**Setting the transverse strain of SrZn2N2 (P2/m) by strain along [100] under uniaxial stress**

Calculations with rev-vdW-DF2 in CP2K are used to locate the strain along [100] under uniaxial stress at which the transverse strain of SrZn2N2 (P2/m) equals -0.5 % to within 0.1 %. Runs are available only at -1.6, -0.8, +0.8 and +1.6 %.

A first calculation at +0.8 % yields -0.2 %.

The last result is too high. Given that a crystal that is stretched in one direction usually shrinks across it, the search continues with +1.6 %. The result there is -0.5 %.

The value falls inside the tolerance, and the search ends here.